### Setting the mean nearest-neighbour distance of Al2GaInO6 (R3) through the biaxial strain in the (0001) plane

At which biaxial strain in the (0001) plane does the mean nearest-neighbour distance of Al2GaInO6 (R3) reach 1.8917 Å, within 0.0020 Å? We answer this with PBEsol calculations in Quantum ESPRESSO 7.5. Runs are possible only at -3.6, -2.4, -1.2 and 0 %.

We start at -2.4 %. The result is 1.8848 Å. The current result is too low. It is known that stretching a crystal usually moves its atoms apart. This points to -1.2 %, which gives 1.8967 Å. The results for -2.4 % and -1.2 % lie on either side of 1.8917 Å. The two settings are neighbours, and both results miss the tolerance. -1.2 % is the closest, with 1.8967 Å. A straight line between the results reaches the target at roughly -1.7 %.